**Locating the biaxial strain in the (0001) plane at which AlGa2As2N (P3m1) attains a required density**

We sought the biaxial strain in the (0001) plane at which the density of AlGa2As2N (P3m1) reaches 4.605 g/cm³, within 0.010 g/cm³, using PBE calculations in Quantum ESPRESSO. Runs are available at -1.5, -0.75, 0, +0.75 and +1.5 % and at no other settings.

The first run, at 0 %, gives 4.705 g/cm³.

Because stretching a crystal usually lowers its density, a result that is too high points towards +1.5 %. The calculation at that setting gives 4.601 g/cm³. This lies within the tolerance, and the search ends here.